Crystals of three elements: matching a target effective electron mass

The task is to find which of 10 crystals of three elements has an effective electron mass of 0.246 mₑ, within 0.020 mₑ. The effective electron mass is calculated for one candidate at a time, with r2SCAN in VASP. The table below shows the band gap for each candidate. These values come from earlier calculations.

```
candidate          band gap (eV)
Ga4SbAs3 (Pmm2)              0.5
BeTeO4 (I-4)                 3.5
Cs3YBr6 (Fm-3m)              4.8
ZnIn2S4 (Aem2)               1.9
AlInO3 (P6_3/mmc)            3.0
KTlCl2 (P-3m1)               4.2
K2PtCl4 (P4/mmm)             2.1
MgCd2Se3 (P3m1)              1.5
Si3SnO8 (Immm)               4.5
Ga2CdS4 (I-4)                2.7
```

The candidates are crystals of three elements. For such crystals of three elements, earlier results link a larger band gap with a larger effective electron mass in most cases. The choice relies on this link.

Si3SnO8 is calculated first. Its effective electron mass is 0.362 mₑ. Too high. The next pick is KTlCl2, whose band gap is smaller, at 4.2 eV. The result is 0.466 mₑ. The value for KTlCl2 lies further off than before. Other things besides the band gap matter. The search proceeds. Since the value exceeds the target, the next candidate has a smaller band gap. This is AlInO3 (3.0 eV), which yields 0.293 mₑ. A straight line through the last two results puts the target at a band gap of about 2.7 eV. Of the remaining candidates, Ga2CdS4 comes nearest, at 2.7 eV. It gives 0.236 mₑ. This is the crystal sought. The search is complete.